Among 9 crystals that contain strontium, one with an effective electron mass of 0.41 mₑ, within 0.01 mₑ, is sought. Candidates are calculated one at a time with optB88-vdW in SIESTA. The crystal structures were relaxed beforehand with PBEsol. Earlier calculations give the minimum direct gap of each candidate, as listed below.

```
candidate	structure	minimum direct gap (eV)
Sr6GaP5	P6_3/mcm	1.2
BaSrZr2O6	Amm2	3.5
Ba2SrF6	P-3m1	6.7
Sr2ZrHfO6	I4/m	4.0
Sr2ZrPbO6	Fm-3m	2.7
Sr6GaAs5	P6_3/mcm	1.1
Sr2In2O5	Ima2	1.1
Sr2ZrSnO6	I4/m	4.0
Sr6GaN5	P6_3/mcm	0.5
```

Among crystals that contain strontium, a larger minimum direct gap mostly goes with a larger effective electron mass, according to earlier results. The choice of candidate follows this.

The search starts with BaSrZr2O6, which gives 0.59 mₑ. Too high, so the search moves to a smaller minimum direct gap. Sr6GaN5, at 0.5 eV, gives 0.35 mₑ. A straight line through the last two results puts the target at a minimum direct gap of about 1.2 eV. Of those left, Sr6GaP5 comes nearest (1.2 eV), and it gives 0.41 mₑ. Its result matches the target of 0.41 mₑ within the tolerance, and the search stops after three runs.